We search for the biaxial strain in the (010) plane that brings the in-plane stress of Na2CaSnO4 (C2/m) to 1.2 GPa within 0.3 GPa, using PBEsol in VASP 6.6.1. The setup permits calculations at -1.6, -0.8, +0.8 and +1.6 % and at no other settings.

The first run, at +1.6 %, gives 2.5 GPa.

The current result is too high, and more stretching needs more tensile stress. The search therefore tries −0.8 % next and obtains −1.4 GPa.

The straight line through the two latest runs hits the target at about +0.80 %. We take +0.8 %, the nearest setting, and obtain 1.3 GPa.

That result meets the tolerance, and the search ends after three runs.